## Searching crystals of space group P4mm for a target Debye temperature

The question here is which of 12 crystals of space group P4mm has a Debye temperature of 400.4 K, within 20.0 K. The Debye temperature is calculated with MACE-MPA-0 in MACE, one candidate at a time.

The mean nearest-neighbour distance of each candidate is known from earlier calculations and is listed below.

| candidate | mean nearest-neighbour distance (Å) |
|---|---|
| Mn2AlGaPb2 | 2.7040 |
| TiTaNb2 | 2.8521 |
| TiCr2WC2 | 1.9729 |
| MnFeCoPt | 2.5341 |
| MnZn2Al2Ni3 | 2.5102 |
| AlInCoRu | 2.6043 |
| TaNbP2O10 | 1.6144 |
| AlGaAu | 2.5826 |
| NiPd | 2.5650 |
| TiTaMo2 | 2.7513 |
| CoCu2Mo | 2.5624 |
| W2Si3Ge | 2.6069 |

Earlier results for crystals of space group P4mm show that those with a larger mean nearest-neighbour distance mostly have a lower Debye temperature. This guides the choice of the next candidate.

First we calculate CoCu2Mo, which gives 332.8 K.

Too low. Moving to a smaller mean nearest-neighbour distance, the search takes MnFeCoPt, at 2.5341 Å, which returns 334.2 K.

The value lies below the target. The next candidate, MnZn2Al2Ni3, has a smaller mean nearest-neighbour distance of 2.5102 Å and yields 401.0 K.

The search therefore ends with this crystal.